# Finding the share of Ta replaced by V that gives TaS2 (single layer) the wanted mean nearest-neighbour distance

At what share of Ta replaced by V does the mean nearest-neighbour distance of TaS2 (single layer) come to 2.370 Å, to within 0.006 Å? I looked for it with PBEsol, run in VASP 6.6.1. The settings available to me are 0, 33.3, 66.7 and 100 %, and nothing in between.

Starting at 0 %, I got 2.460 Å.

Since the first run already used a setting at the end of the range, there was nowhere to go but back. Its value had been too high. I moved to 33.3 %. That run gives 2.387 Å.

The change went the right way but fell short. Going on to 100 % gives 2.332 Å.

The linear estimate from the last two runs is about 54 %. I used 66.7 %, the closest setting, and got 2.358 Å.

So there is no setting that works. 2.370 Å lies between what 33.3 % and 66.7 % give, and they are adjacent. Both results are outside the tolerance. Of the two, 66.7 % is closer at 2.358 Å. A straight-line estimate gives about 53 % for the target.

The table below lists every run in the order it was done.

```
share replaced (%)  mean nearest-neighbour distance (Å)
0                                                 2.460
33.3                                              2.387
100                                               2.332
66.7                                              2.358
```